This section reports on a search for the biaxial strain in the (0001) plane at which Pt2SnS6 (P-31m) attains a mean nearest-neighbour distance of 2.401 Å, with a tolerance of 0.001 Å. All runs use PBE+D3(BJ) in VASP. The available settings are limited to -2, -1, 0, +1 and +2 %, and calculations at intermediate values are not possible.

The initial run was made at 0 % and produced 2.415 Å. The value obtained so far is too high. Since stretching a crystal usually moves its atoms apart, the next run was made at -1 %, which gives 2.408 Å.

On a straight-line estimate through the last two results, the target lies at about -2.0 %. The next run was therefore made at -2 %, the nearest possible setting, and gave 2.401 Å. The result is within the tolerance, so no further runs are required.